For PtS (P4_2/mmc), the biaxial strain in the (001) plane is sought that gives a density of 10.50 g/cm³, with a tolerance of 0.02 g/cm³. All runs use AM05 in SIESTA. The protocol allows calculations at -3, -2, -1 and 0 % and at no intermediate or further settings.

Run 1, at 0 %, gives 10.27 g/cm³. The current result is too low. It is known that stretching a crystal usually lowers its density, so the search moves to -1 %, where the value is 10.38 g/cm³. On a linear estimate the target lies at about -2.1 %. Of the settings available, -2 % is nearest. It gives 10.51 g/cm³. This meets the target of 10.50 g/cm³: at -2 % the result is 10.51 g/cm³, after three runs in all.

All calculations performed are summarised in the following table, in chronological order.

| strain (%) | density (g/cm³) |
|---|---|
| 0 | 10.27 |
| -1 | 10.38 |
| -2 | 10.51 |